Among 9 films with (100) faces, a crystal is sought whose net spin moment per atom is 2.2 μB, to within 0.1 μB. For this purpose the net spin moment per atom is calculated candidate by candidate with RPBE using SIESTA. Relaxation of the crystal structures had been carried out with PBEsol before the present calculations were made. For each candidate, the density of states near the Fermi level has already been calculated. The values are given below.

```
candidate       crystal structure    film  DOS within 0.2 eV of the Fermi level (states/eV per atom)
TiNbO4(100)                 I-4m2   5.9 Å                                                        0.4
Ni4Pt(100)                   C2/m  10.8 Å                                                        1.6
Mn2FeSn(100)                 Ama2   6.3 Å                                                        0.9
Mn2Fe2Co(100)                C2/m   5.7 Å                                                        1.2
CoNiRu(100)                P2_1/m   8.7 Å                                                        1.5
Sr2NbRuO6(100)               I4/m  11.1 Å                                                        0.3
NbVO4(100)                  I-4m2   3.9 Å                                                        0.4
VO2(100)                 P4_2/mnm   9.1 Å                                                        0.4
Mn2Sb(100)                 P4/nmm   3.9 Å                                                        0.9
```

For films with (100) faces, a higher density of states near the Fermi level has mostly been found to go with a larger net spin moment per atom in earlier results, and the choice of the next candidate is guided accordingly.

As the first candidate, VO2(100) is taken. Its net spin moment per atom comes out as 0.3 μB.

To raise the result, a crystal with a higher density of states near the Fermi level is required, and Mn2Fe2Co(100), with 1.2 states/eV per atom, is selected. It gives 2.7 μB.

A crystal with a lower density of states near the Fermi level is needed because the last value is too high. The choice falls on Mn2FeSn(100) (density of states near the Fermi level 0.9 states/eV per atom), which gives 2.2 μB.

This crystal meets the target of 2.2 μB within the tolerance and is thus the one that was sought. The search required three runs.